We determine, with PBE+D3(BJ) in VASP, the biaxial strain in the (0001) plane at which WMoSeS3 (P3m1) attains a volume per atom of 18.38 Å³ to within 0.05 Å³. The accessible settings are restricted to -1.6, -0.8, 0, +0.8 and +1.6 %.

Starting at 0 % gives 17.91 Å³. With the value too low, the next step follows from physics: stretching a crystal usually gives it more volume. Hence +0.8 %, giving 18.15 Å³. The linear estimate is about +1.57 %. Its nearest available setting, +1.6 %, returns 18.40 Å³. The result lies within tolerance, so the search stops after three runs.